# Finding the share of O replaced by S at which Li2O (antifluorite) reaches a target volume per atom

The volume per atom of Li2O (antifluorite) depends on the share of O replaced by S. Using PBE in VASP, we search for the setting that brings it to 15.280 Å³, within 0.400 Å³. Each run must use one of the following settings: 0, 25, 50, 75 and 100 %.

The first run, at 25 %, gives 9.992 Å³. This lies below the target. A second run at 50 % is needed to establish the direction, and it gives 11.720 Å³.

The direction is correct, yet the step was too small. We proceed to 75 % and obtain 13.518 Å³. From the last two runs, a linear estimate gives about 99 %. The next run is made at 100 %, the setting closest to it, with the result 15.438 Å³. This result lies within the tolerance of the target, and the search ends here.